Which of 15 crystals of three elements has a minimum direct gap of 1.217 eV, within 0.200 eV? We calculated the minimum direct gap with PBEsol in VASP 6.6.1, one candidate at a time. Earlier calculations provide the formation energy for all candidates, as summarised below.

| candidate | structure | formation energy (eV/atom) |
|---|---|---|
| TlBiTe2 | R-3m | −0.2748 |
| Mg4HgTe5 | I-4 | −0.6786 |
| KBiF4 | R-3m | −2.6001 |
| TiSnO4 | R-3m | −2.2061 |
| Mg3TeO6 | R-3 | −2.2460 |
| ZrHf3Se8 | I-42m | −1.0569 |
| Cd5Te3Se2 | Cm | −0.4421 |
| Hf3Si3N8 | R3 | −1.3025 |
| H4BrN | P-43m | −0.6594 |
| Ga4As3P | Amm2 | −0.3287 |
| Sc5AlN6 | P-6m2 | −1.8048 |
| KLiGe2 | Imm2 | 0.1544 |
| Al5SbAs4 | Cm | −0.3550 |
| Mg4Ga2O7 | P6_3/mmc | −2.3998 |
| Rb2Pt3S4 | Fmmm | −0.7418 |

For crystals of three elements, earlier results indicate that the minimum direct gap is mostly smaller where the formation energy is higher. The search made use of this relation.

1. We began with TlBiTe2, for which the minimum direct gap is 0.221 eV.
2. As the result falls short of the target, we turned to a crystal with a lower formation energy, namely ZrHf3Se8 (−1.0569 eV/atom), which yields 0.693 eV.
3. Fitting a straight line to the last two points, the target corresponds to a formation energy near −1.9252 eV/atom. Sc5AlN6, at −1.8048 eV/atom, is the nearest candidate left and yields 1.372 eV.

With the tolerance met, this crystal is identified as the one sought.